### Finding the share of In replaced by Al that gives In4Sb3N (P-43m) a set lattice parameter a

At which share of In replaced by Al would the lattice parameter a of In4Sb3N (P-43m) come to 6.0672 Å, within 0.0200 Å? We answered this with MACE-MPA-0 runs in MACE 0.3.16. The available runs covered 0, 25, 50, 75 and 100 % and no other settings.

A first run at 75 % gave 5.8298 Å. The result fell short of the target. To find the direction, a second run followed at 25 %, which gave 6.0732 Å. The run at 25 % gave 6.0732 Å, which met the target of 6.0672 Å, after two runs. By interpolation, the setting for exactly 6.0672 Å was about 26.2 %.